We seek the share of Se replaced by S at which Mg5TeSe4 (I4/m) has a volume per atom of 21.6 Å³. A deviation of 0.1 Å³ is accepted. The volume per atom is calculated with r2SCAN, using VASP 6.6.1. Calculations are available only at the following settings: 0, 25, 50, 75 and 100 %.

We begin at 100 %. The result is 19.3 Å³. The value from the first run is too low. That run used the outermost setting, so nothing lies further in that direction. We therefore turn to 75 %, and obtain 19.9 Å³.

On a linear estimate, the target lies at about 4 %. The nearest setting we can use is 0 %. There the value is 21.6 Å³. That value falls within the tolerance, and the search stops here.